The task: find the biaxial strain in the (0001) plane at which SiGe3 (P3m1) has a density of 4.50 g/cm³, within 0.01 g/cm³. We calculate with r2SCAN in GPAW 26.7.0. Runs are available at -1.5, -0.75, 0, +0.75 and +1.5 % and at no other setting, so the answer must be one of these.

The first run, at 0 %, gives 4.61 g/cm³.

The last value is too high, and stretching a crystal usually lowers its density. So we step to +0.75 %, where the calculation returns 4.56 g/cm³.

We fit a straight line to the last two runs and read off about +1.65 %. The run at +1.5 %, nearest to that, gives 4.50 g/cm³.

That value lies close enough to the target, 4.50 g/cm³, and we stop after three runs.